Finding the right biaxial strain in its plane for a target minimum direct gap in GeSe (single layer)

For GeSe (single layer), I searched for the biaxial strain in its plane that sets its minimum direct gap to 1.21 eV, within 0.02 eV, using HSE06@PBE in GPAW 26.7.0. The structures themselves come from an earlier relaxation with PBEsol. The settings available to me were limited to -1.5, 0, +1.5 and +3 %.

The first calculation, at +1.5 %, comes out at 1.38 eV. The value is above the target. With only one point I cannot yet tell the direction, so my second run is at -1.5 %, giving 1.07 eV. The linear estimate from the last two runs is about -0.1 %. The nearest setting I can use is 0 %, which gives 1.22 eV. This falls within the tolerance, and I stopped there.